# Choosing the strain along [010] under uniaxial stress for a wanted uniaxial stress of TaNb2VO10 (Pm)

The uniaxial stress of TaNb2VO10 (Pm) should come to -3.637 GPa, within 0.500 GPa. Runs with PET-OMat-S+D3(BJ) in UPET 0.3.1 search for the strain along [010] under uniaxial stress that gives it. Settings are limited to -2.4, -1.2, +1.2 and +2.4 %.

First run at +1.2 %: 2.422 GPa. More stretching needs more tensile stress. With the current value too high, the next setting is -1.2 %, which yields -2.543 GPa. Right direction, not far enough. Next is -2.4 %, which gives -5.140 GPa. The search ends without a match. Of -2.4 % and -1.2 %, whose results enclose the target -3.637 GPa, -1.2 % is closer with -2.543 GPa, but still outside tolerance. A linear estimate places the target at about -1.7 %.